**Finding the pressure that gives ScB2 (P6/mmm) a chosen c-axis product of resistivity and mean free path**

The c-axis product of resistivity and mean free path of ScB2 (P6/mmm) is to be brought to 11.29 ×10⁻¹⁶ Ω m², within 0.02 ×10⁻¹⁶ Ω m², by choosing the pressure. PBE calculations in VASP are used. The possible settings are 0, 3, 6 and 12 GPa. Values between them were not calculated.

The search starts at 12 GPa. This gives 11.13 ×10⁻¹⁶ Ω m².
A result that is too low at an extreme setting leaves settings on one side only. The search therefore continued with 6 GPa. This run gave 11.30 ×10⁻¹⁶ Ω m².
The result lies within the tolerance. No further runs were needed.